# Matching a wanted shear modulus within crystals that contain oxygen

Which of 12 crystals that contain oxygen has a shear modulus of 29.3 GPa, within 2.0 GPa? We calculate the shear modulus for one candidate at a time with SevenNet-l3i5 in SevenNet.

Earlier calculations give the formation energy of each candidate, as listed below.

| candidate | structure | formation energy (eV/atom) |
|---|---|---|
| TiGe2SnO6 | P4/mmm | −1.437 |
| SrAl2PbO6 | P4/mmm | −2.208 |
| LuSc2AlO6 | R3 | −3.388 |
| Sn2CO | R-3m | 0.274 |
| HfGeO4 | I-4m2 | −2.477 |
| Sc4ZnCdO8 | F-43m | −2.865 |
| Ca4Zr4S11O | P1 | −1.828 |
| Mg2Hf3O8 | P6_3mc | −3.210 |
| Mg2ZnGeO4 | P4mm | −1.824 |
| ScNbPb2O6 | Amm2 | −2.254 |
| LuTiB2O6 | R-3 | −2.868 |
| Ba2HfPbO6 | I4/m | −2.545 |

Among crystals that contain oxygen, a higher formation energy mostly goes with a lower shear modulus, according to earlier results. The search uses this to choose among the candidates.

First, we calculate Mg2Hf3O8 and obtain 58.0 GPa. The result lies above the target. We move to a higher formation energy and take Ca4Zr4S11O (−1.828 eV/atom), which yields 30.6 GPa. That identifies the crystal in question, which ends the search after two runs.